On the choice of biaxial strain in the (0001) plane that gives LiOsO3 (R-3c) a desired mean nearest-neighbour distance

Calculations with PBEsol in SIESTA are used to determine the biaxial strain in the (0001) plane at which LiOsO3 (R-3c) attains a mean nearest-neighbour distance of 1.888 Å, to within 0.003 Å. It should be kept in mind that the available settings are restricted to -1.5, -0.75, 0, +0.75 and +1.5 %, and no calculation can be performed between or beyond them.

The first run, at 0 %, gives 1.920 Å. It is known that stretching a crystal usually moves its atoms apart. With the current value too high, this fixes the side on which the search must continue, and the run with -1.5 % returned 1.890 Å. The value is within the tolerance, so the search stops at this point.